The biaxial strain in the (100) plane at which the maximum zone-centre phonon frequency without LO shift of As2Se3 (C2/m) equals 240.7 cm⁻¹, to within 0.5 cm⁻¹, is found by calculations in UPET with PET-OMat-S+D3(BJ). Only the following settings are available for calculation: -2, -1, 0, +1 and +2 %.

Starting at 0 % gives 245.8 cm⁻¹. This is too high. One run does not show which way to go, so a second run is made at +1 %. It gives 243.0 cm⁻¹. A straight line through the last two runs reaches the target at about +1.8 %. The nearest available setting is +2 %, which gives 240.4 cm⁻¹. This meets the target 240.7 cm⁻¹ within the tolerance. The search ends, having taken three runs.